At which share of Hf replaced by Sc does the elastic constant C33 of HfB2 (P6/mmm) reach 477 GPa, within 2 GPa? Calculations with PBEsol in VASP answer this. The data set covers 0, 25, 75 and 100 % and no other settings.

We start at 75 %. This gives 416 GPa. This is below the target, and the direction is not yet known. The next run is at 0 % and gives 476 GPa. This is within the tolerance. The search ends here.